Calculations with PBE in VASP 6.6.1 are run on one candidate at a time to find which of 13 crystals of space group Cm has an effective electron mass of 1.3 mₑ, within 0.1 mₑ. Earlier calculations supply the band gap of the candidates, and the table below gathers these values.

```
candidate	band gap (eV)
ScAl3In2N6	1.670
Y2ScAlO6	3.821
Mg2Zn2HF7	4.654
Al2Ga6As7P	0.606
AlGa2SbAs2	0.315
Al5Ga3Sb8	0.321
TaNbAg2O6	1.735
Al3GaSbAs2P	0.546
Zn3SeS2	1.622
Al5SbAs3P3	0.394
Mg4Cd2Te3Se2S	1.156
Y2GeSnO7	3.276
Cd3Pb2TeSe4	1.071
```

In earlier results for crystals of space group Cm, a larger effective electron mass mostly appears together with a larger band gap, and the search used this relation to decide which candidates to calculate.

1. The search starts with Zn3SeS2, whose effective electron mass comes out at 0.1 mₑ.
2. That result is too low, so the next candidate is a crystal with a larger band gap: Mg2Zn2HF7, whose band gap is 4.654 eV. It gives 1.3 mₑ.

With this the search ended, since this crystal meets the target of 1.3 mₑ, after two runs in total.